Thickness of a film with (001) faces required for a given density of states near the Fermi level of Ru (fcc)

This memo describes a search for the thickness of a film with (001) faces at which Ru (fcc) has a density of states near the Fermi level of 1.270 states/eV per atom, with a tolerance of 0.030 states/eV per atom. The calculations use LDA in FLEUR. The crystal structures used here had previously been relaxed with PBE. Only the following settings can be evaluated: 3.8, 9.5, 15.2 and 21 Å.

At 3.8 Å, the initial run gives 1.889 states/eV per atom. The opening run was placed at the end of the range and returned a value above the target. This leaves candidate settings on one side only. The run at 15.2 Å follows and yields 1.364 states/eV per atom. The change was in the correct direction but insufficient, so the search continues further to 21 Å, where the value is 1.288 states/eV per atom. This is within the tolerance of the target, and the search ends.